### Screening crystals that contain thorium for a given density of states near the Fermi level

Which of these 13 crystals that contain thorium comes to a density of states near the Fermi level of 1.283 states/eV per atom, within 0.040 states/eV per atom? Each is calculated in turn with r2SCAN+SOC using the unnamed code. For each candidate, the volume per atom is already known from previous calculations:

| candidate | volume per atom (Å³) |
|---|---|
| ThIr (Cmcm) | 23.4 |
| Th3Na (Cu3Au type) | 32.1 |
| ThP2 (P4/nmm) | 22.1 |
| ThAu2 (P6/mmm) | 22.6 |
| ThPt3 (Cu3Au type) | 18.7 |
| ThCu2Sn2 (P4/nmm) | 20.8 |
| ThGa (Cmcm) | 25.7 |
| Th2Sn (I4/mcm) | 31.3 |
| ThAl (Cmcm) | 26.8 |
| ThLa (CsCl type) | 34.4 |
| ThSi (CsCl type) | 24.0 |
| ThCu2Ge2 (P4/nmm) | 17.6 |
| ThB6 (Pm-3m) | 9.9 |

For crystals that contain thorium, previous calculations show a trend: the volume per atom and the density of states near the Fermi level mostly rise together. A larger volume per atom therefore suggests a higher density of states near the Fermi level. We begin with ThPt3. Its density of states near the Fermi level comes out as 0.606 states/eV per atom. Since the value falls short of the target, ThAl follows, with a larger volume per atom of 26.8 Å³. It yields 0.960 states/eV per atom. Based on a straight line through the last two values, the target lies at a volume per atom of approximately 34.2 Å³. The closest candidate not yet calculated is ThLa, at 34.4 Å³, and its result is 2.110 states/eV per atom. A straight line through the last two results puts the target at a volume per atom of about 28.9 Å³. Of the remaining candidates, Th2Sn comes nearest, with 31.3 Å³, and it gives 0.699 states/eV per atom. The last two results, joined by a straight line, reach the target at a volume per atom of about 32.6 Å³. Next comes Th3Na, the closest left at 32.1 Å³, which gives 1.286 states/eV per atom. The result for Th3Na, 1.286 states/eV per atom, meets the target of 1.283 states/eV per atom after five runs.